Using SIESTA with LDA, I determine which of 14 crystals that contain gallium has a band gap of 0.68 eV, to within 0.10 eV, by calculating one candidate after another. For the structures, I used those obtained earlier by relaxation with PBEsol.

The candidates and their known mean atomic masses:

| candidate | structure | mean atomic mass (u) |
|---|---|---|
| Cs2Ga2Br3Cl3 | Fmm2 | 75 |
| GaTlBi2 | P4/mmm | 173 |
| Ga2CuO4 | spinel | 38 |
| GaInN2 | Cm | 53 |
| MgGaInO4 | R3m | 39 |
| Sr3NbGaO7 | I4mm | 45 |
| GaAl3N4 | R-3m | 26 |
| Al2GaP3 | I-4m2 | 36 |
| Al2GaInP4 | Cm | 45 |
| V3Ga | Pm-3n | 56 |
| GaIn3Cu4O8 | P2/m | 50 |
| AlGaCo2 | P4/mmm | 54 |
| Li2GaBO4 | C2/m | 20 |
| MgZnGa4O8 | F-43m | 35 |

Among crystals that contain gallium, a higher mean atomic mass has mostly gone with a smaller band gap in earlier results. I let this guide my choice.

Run 1: Li2GaBO4, with a band gap of 3.45 eV. The value is above the target. I move to Cs2Ga2Br3Cl3, whose mean atomic mass is higher (75 u), and obtain 0.73 eV. With this crystal the target is met, and I end the search after two runs.